For W3Se5S (single layer), the biaxial strain in its plane is sought at which the band gap equals 1.924 eV to within 0.010 eV. The runs are done with GFN1-xTB in tblite. Runs are available only at 0, +0.5, +1 and +2 %.

Starting at 0 % gives a value of 2.069 eV. With the extreme setting, the first result was too high. The search therefore continued on the one remaining side with +0.5 %, which gave 1.993 eV. A linear estimate from the last two results puts the target near +0.95 %. The closest setting is +1 %, which gives 1.918 eV. This is within the tolerance. The search ends after three runs.